Searching crystals that contain oxygen for a chosen density

Which of 13 crystals that contain oxygen has a density of 6.4 g/cm³, within 0.1 g/cm³? To answer this, we calculate the density with r2SCAN+rVV10 in the unnamed plane-wave code, one candidate at a time.

The mean atomic mass is already known for every candidate and is listed in the table below.

| candidate | structure | mean atomic mass (u) |
|---|---|---|
| SrZr3O6 | P4/mmm | 46 |
| Cs2AgAuO2 | Fmmm | 100 |
| Sr2Ti2As2OF2 | I4/mmm | 53 |
| Li4GeCO6 | C2 | 17 |
| LaSnO | P4/nmm | 91 |
| ZnCuO2 | P4mm | 40 |
| Fe2CoO4 | spinel | 34 |
| WO3 | P6/mmm | 58 |
| CaTiO3 | cubic perovskite | 27 |
| TiSnPb2O6 | Fm-3m | 68 |
| Sr2TiO4 | I4/mmm | 41 |
| GeSnO2 | P4mm | 56 |
| Mg3ZnO4 | P4/mmm | 25 |

In earlier results for crystals that contain oxygen, the mean atomic mass and the density have mostly risen together, so that a higher mean atomic mass usually means a higher density. We follow this pattern when choosing the next candidate.

1. For the first candidate, CaTiO3, the density is 4.0 g/cm³.
2. As the value falls short of the target, a crystal with a higher mean atomic mass is chosen next. This is TiSnPb2O6, at 68 u, and the result is 8.8 g/cm³.
3. A straight line through the last two results puts the target at a mean atomic mass of about 48 u. Of the remaining candidates, SrZr3O6 comes nearest, with 46 u, and gives 5.5 g/cm³.
4. A linear estimate from the two most recent results suggests a mean atomic mass of roughly 52 u. The closest candidate left is Sr2Ti2As2OF2, at 53 u, which yields 5.0 g/cm³.
5. Contrary to the rule of thumb, Sr2Ti2As2OF2 takes us further from the target. This shows that the mean atomic mass is not the only thing that matters, and we go on. As the value falls short of the target, a crystal with a higher mean atomic mass is chosen next. This is WO3, at 58 u, and the result is 6.5 g/cm³.

This matches the target within the tolerance, so this crystal is the one we were looking for.